Tuning the biaxial strain in the (0001) plane to reach a chosen in-plane stress in CrMoC2 (R-3m)

Take CrMoC2 (R-3m). We change its biaxial strain in the (0001) plane until the in-plane stress is 4.6 GPa, within 1.0 GPa. The calculations are rSCAN, done in VASP. Nothing between the listed points is computed. The available settings are -2, -1, +1 and +2 %.

Start with −2 %. The value comes out at −10.6 GPa. Right now we are too low. From physics, more stretching needs more tensile stress. So the next run should use −1 %. That run gives −5.2 GPa. A linear estimate from the last two points puts the target near +0.8 %. We run at +1 %, the closest available setting. That gives 5.1 GPa. That result falls inside the tolerance. The search ends here, with three runs in total.